Setting the density of InSb (zinc blende) by adjusting the pressure

The aim is to find the pressure giving InSb (zinc blende) a density of 5.7 g/cm³, accurate to 0.1 g/cm³. Each run is a PBEsol calculation in Quantum ESPRESSO 7.5. The runs are restricted to 0, 2, 4, 6 and 8 GPa. No other settings can be used.

The search begins with a run at 6 GPa, giving 6.3 g/cm³. The current value is too high. It is known that pressure raises the density, so 4 GPa is the sensible next step. The run at 4 GPa gives 6.1 g/cm³.

A linear estimate from the last two runs gives about 0.0 GPa. The nearest setting we can use is 0 GPa, and it yields 5.7 g/cm³. That is within the tolerance, and the search is complete.

The table below lists every run described above, in the order they were carried out.

```
pressure (GPa)  density (g/cm³)
6                           6.3
4                           6.1
0                           5.7
```